At which biaxial strain in the (0001) plane does the maximum zone-centre phonon frequency without LO shift of ScFeBi2O6 (R3) reach 606.0 cm⁻¹, within 1.0 cm⁻¹? PBEsol calculations in the unnamed plane-wave code are used to find out. No settings other than 0, +0.75, +1.5 and +2.25 % can be run.

We start at +0.75 % and obtain 623.9 cm⁻¹. With the value too high and only one point so far, the next calculation is placed at +1.5 %, which yields 614.8 cm⁻¹.

By a linear estimate, the target lies at about +2.23 %. The next run uses +2.25 %, the nearest available, and gives 605.9 cm⁻¹. That matches the target of 606.0 cm⁻¹ within the tolerance, and the search stops here.